Crystals that contain boron screened for a given minimum direct gap

Sought is a crystal among 13 crystals that contain boron whose minimum direct gap is 4.4 eV (within 0.3 eV). Candidates are calculated one after the other with r2SCAN, using VASP.

For reference, mean nearest-neighbour distance is listed below for all candidates, taken from calculations made earlier.

| candidate | structure | mean nearest-neighbour distance (Å) |
|---|---|---|
| Y2In3BN6 | Cm | 2.0045 |
| YScBN3 | P3m1 | 2.1465 |
| RbZn2BO3F2 | R32 | 1.7719 |
| In3BN4 | P3m1 | 1.9350 |
| AlBO3 | R-3c | 1.4883 |
| LiBO2 | I-42d | 1.5992 |
| AlB2N3 | Imm2 | 1.6153 |
| GaB4N5 | R3m | 1.5690 |
| AlB2P3 | I-4m2 | 2.0633 |
| GaIn4BP6 | Cm | 2.3383 |
| Ga3B2N5 | I-4m2 | 1.7607 |
| Ba2ZnB2O6 | R-3m | 1.7023 |
| Al3BN4 | P3m1 | 1.7590 |

Earlier results for crystals that contain boron show that those with a larger mean nearest-neighbour distance mostly have a smaller minimum direct gap. This was used to guide the choice of candidates. The first candidate is Al3BN4, for which 4.9 eV is obtained. Too high a value is found, so the search moves to a larger mean nearest-neighbour distance. For RbZn2BO3F2, with 1.7719 Å, 4.5 eV is obtained. Since the result lies within the tolerance of the target, the search among the crystals is ended here, after two runs.